Using PBEsol in VASP 6.6.1, I looked for the share of Ti replaced by In at which the volume per atom of TiN (rock salt) equals 10.29 Å³ to within 0.20 Å³. Only the following settings could be computed: 0, 25, 50, 75 and 100 %.

I began with 50 %, which gives 11.11 Å³. That is too high, and one run does not tell me which way to go, so I tried 75 % next. It gives 11.97 Å³.

The linear estimate from the last two runs is about 26 %. The nearest setting I can use is 25 %, which gives 10.21 Å³. Since this is within the tolerance, there was no need for another run.